To find the biaxial strain in the (001) plane for which the band gap of Ba2ZrTiO6 (P4mm) is 2.352 eV (within 0.010 eV), I ran a series of PBEsol calculations in VASP 6.6.1. Only -3, -1.5, 0, +1.5 and +3 % can be used as settings.

The first run, at +3 %, gives 2.262 eV.
The value from the first run, taken at an end of the range, was too low. The settings left to try all lie on the same side of it. Of these, +1.5 % is next, with a result of 2.326 eV.
Since the last step did not go far enough, I moved on to 0 % and obtained 2.389 eV.
The neighbouring settings 0 % and +1.5 % give results on either side of the target of 2.352 eV, and no setting between them is available. Neither result lies within the tolerance. The closest is +1.5 %, with 2.326 eV, and a straight line through both results meets the target near +0.9 %.